For Si3As4 (P31c), the goal is a minimum optical phonon frequency of 49.0 cm⁻¹ within 0.4 cm⁻¹, and the biaxial strain in the (0001) plane that gives it is sought through PBEsol calculations in the unnamed plane-wave code. The available settings were limited to -3.6, -2.4, -1.2 and 0 %.

The first run, at -3.6 %, gives 42.4 cm⁻¹. Starting at the edge of the range produced a result that was too low. The search therefore continues on the one remaining side with -2.4 %, for which the calculation gives 46.4 cm⁻¹. Linear estimation from the last two runs gives about -1.6 %. At -1.2 %, the closest setting available, the result is 49.1 cm⁻¹. With 49.1 cm⁻¹ at -1.2 %, the target is met after three runs.